**A crystal with a target defect formation energy among zirconium vacancies**

Among 11 zirconium vacancies, a crystal with a defect formation energy of 9.03 eV is sought, with a tolerance of 0.50 eV. Each candidate is calculated in turn, using PBE in VASP 6.6.1. Earlier calculations give the outward shift of the neighbours of every candidate. These values are collected in the table below.

\begin{tabular}{lrrr}
\hline
candidate & crystal structure & defect & mean outward shift of neighbours (Å) \\
\hline
ZrHfTiN3 & P3m1 & Zr vacancy, cell of 23 atoms & 0.06 \\
Ba2ZrTiO6 & Fm-3m & Zr vacancy, cell of 39 atoms & 0.13 \\
Zr2SiGeO8 & I-4 & Zr vacancy (site 1 of 2), cell of 23 atoms & 0.21 \\
Zr4C3N & Pm-3m & Zr vacancy (next to 6 C), cell of 31 atoms & 0.08 \\
ZrTiC2 & R-3m & Zr vacancy, cell of 27 atoms & 0.07 \\
ZrCdSb2 & P3m1 & Zr vacancy, cell of 35 atoms & -0.03 \\
Zr2HfTiO8 & I-4 & Zr vacancy (4-fold site), cell of 23 atoms & 0.55 \\
Zr3Ti2C5 & C2/m & Zr vacancy (site 1 of 2), cell of 29 atoms & 0.08 \\
Zr5Bi3As & P6\_3/mcm & Zr vacancy (8-fold site), cell of 35 atoms & -0.09 \\
Zr10Al6O & P-31m & Zr vacancy (site 2 of 3), cell of 33 atoms & -0.12 \\
ZrTiSi4 & F222 & Zr vacancy, cell of 35 atoms & -0.10 \\
\hline
\end{tabular}

Earlier results for zirconium vacancies point to a relation between outward shift of the neighbours and defect formation energy. A larger outward shift of the neighbours mostly comes with a higher defect formation energy. The search is guided by this relation.

The first candidate, the Zr vacancy in ZrHfTiN3, gives 2.48 eV. Being below the target, this calls for a candidate with a larger outward shift of the neighbours. The Zr vacancy in Zr2SiGeO8, at 0.21 Å, gives 16.05 eV. A straight line through the last two points indicates an outward shift of the neighbours of about 0.13 Å, and the Zr vacancy in Ba2ZrTiO6, whose outward shift of the neighbours of 0.13 Å is the nearest among the rest, returns 14.80 eV. Since the result is too high, the Zr vacancy in ZrTiC2 is chosen next for its smaller outward shift of the neighbours of 0.07 Å. It yields 8.55 eV. With this result, the target of 9.03 eV is met within the tolerance. The crystal sought has thus been found.